Task: find which of 10 crystals of four elements has an effective hole mass of 0.5 mₑ within 0.1 mₑ, calculating the effective hole mass with RPBE in SIESTA 5.4.2 for one candidate at a time. Before these calculations, the structures were relaxed using LDA. Band gap for each candidate, from earlier calculations:

```
candidate     structure  band gap (eV)
NaAg2AsS4         I-42m            1.1
YScAl2N4          I-4m2            1.0
Sc3AlInN5          I4mm            0.3
BaCaHf2O6            Pm            3.5
Rb4CaCd3Cl12      Im-3m            3.2
ScGaIn2O6            R3            2.8
SnPbBi2O6            R3            2.2
Al2Ga2InAs5        Imm2            1.2
BaCaTi2O6            Pm            2.1
Ca2TaAlO6          I4/m            4.1
```

The choice is guided by earlier results for crystals of four elements: a larger band gap mostly means a larger effective hole mass.

1. For Rb4CaCd3Cl12, tried first, the effective hole mass comes out at 0.8 mₑ.
2. Too high, hence ScGaIn2O6, with band gap 2.8 eV, which is smaller. It gives 2.0 mₑ.
3. ScGaIn2O6 contradicts the rule of thumb, moving away from the target. The band gap is not all that counts, and the search goes on. To come down, the search turns to a smaller band gap: Sc3AlInN5 (band gap 0.3 eV) yields 0.3 mₑ.
4. By a straight line through the last two results, the target lies at a band gap of about 0.6 eV, so YScAl2N4 (1.0 eV) is next: 0.4 mₑ.

This is the crystal sought. The search took four runs.